Which of 12 crystals that contain selenium has a band gap of 0.94 eV, within 0.05 eV? The candidates are calculated one by one with r2SCAN0 in VASP 6.6.1. The crystal structures used here had previously been relaxed with PBE+D3(BJ).

The known mean atomic masses of the candidates are listed in the table below.

| candidate | mean atomic mass (u) |
|---|---|
| SbAsTe2Se (P2_1/m) | 106 |
| ZrSnSeS3 (P3m1) | 64 |
| ZrPtSe2S2 (Pm) | 85 |
| ScSbTe2Se (P2_1/m) | 100 |
| W2SeS3 (P3m1) | 90 |
| Sb2Te2Se (R3m) | 116 |
| BiSbTe2Se (R3m) | 133 |
| AsPTe2Se (R3m) | 88 |
| GaSe (P6_3/mmc) | 74 |
| ZrPtSe4 (P2/m) | 100 |
| PtSnSe2S2 (Pm) | 89 |
| ScAsTe2Se (R3m) | 91 |

In earlier results for crystals that contain selenium, the mean atomic mass and the band gap mostly move in opposite directions: a higher mean atomic mass goes with a smaller band gap. This is used to select candidates.

The search begins with GaSe, which gives 2.67 eV. The result lies above the target. Moving to a higher mean atomic mass, the next candidate is Sb2Te2Se, at 116 u, and it gives 0.82 eV. A straight line through the last two results puts the target at a mean atomic mass of about 113 u. Of the remaining candidates, SbAsTe2Se comes nearest (106 u), and it gives 0.00 eV. Against the rule of thumb, SbAsTe2Se lies further from the target than the previous candidate. The mean atomic mass alone therefore does not determine the result, and the search proceeds. With the value too low, ZrPtSe2S2 is chosen next for its lower mean atomic mass of 85 u. Its result is 1.63 eV. A straight line through the last two results puts the target at a mean atomic mass of about 94 u. Of those left, ScAsTe2Se comes nearest (91 u), and it gives 0.92 eV. This crystal is therefore the one sought, and the search ends.